## Determination of the biaxial strain in the (100) plane at which TaBiSe4 (Cm) attains a specified density

The question considered is which biaxial strain in the (100) plane brings the density of TaBiSe4 (Cm) to 7.61 g/cm³, with a tolerance of 0.01 g/cm³. It is answered by PBE+D3(BJ) calculations in GPAW. Results exist for the settings -1, 0, +1 and +2 % only. Intermediate settings were not computed.

The search begins at 0 %, where the result is 7.82 g/cm³. As stretching a crystal usually lowers its density, and the value obtained so far was too high, the search continued with +2 %. The result was 7.61 g/cm³. As the result falls within the tolerance, the search is complete.